Target: a mean nearest-neighbour distance of 2.189 Å for Ti3Al2Mo3C4 (P-3m1), within 0.002 Å, reached by adjusting the pressure. Method: PET-OMat-S, in UPET. Calculations are available only at the following settings: 0, 4, 8 and 12 GPa.

We begin at 0 GPa, which yields 2.223 Å.

The present result is too high, and pressure usually brings the atoms closer together. This points to 4 GPa as the next setting. There the value comes out at 2.211 Å.

Assuming a straight-line dependence through the last two runs, the target would be met at about 11.3 GPa. At 12 GPa, the nearest available setting, the result is 2.190 Å.

That is within the tolerance, and no further run is needed.

For reference, every run from the steps above is collected here in the order it was made.

\begin{tabular}{lr}
\hline
pressure (GPa) & mean nearest-neighbour distance (Å) \\
\hline
0 & 2.223 \\
4 & 2.211 \\
12 & 2.190 \\
\hline
\end{tabular}